**Tuning the lattice parameter a of InN (wurtzite) by share of In replaced by Al**

Which share of In replaced by Al gives InN (wurtzite) a lattice parameter a of 3.351 Å? The tolerance is 0.020 Å. Runs with PBEsol in VASP 6.6.1 settle this. The permitted settings are 0, 25, 50, 75 and 100 %. Runs at other settings are not possible.

Starting at 25 % gives a value of 3.418 Å. The target is lower. With one run only, the way to go is unclear. The next run is at 50 %. It gives 3.307 Å. Between 25 % and 50 % there is no further setting. Their results enclose the target of 3.351 Å. Each misses the tolerance. The best available result is 3.307 Å, from 50 %. Interpolating linearly gives about 40 % for the target.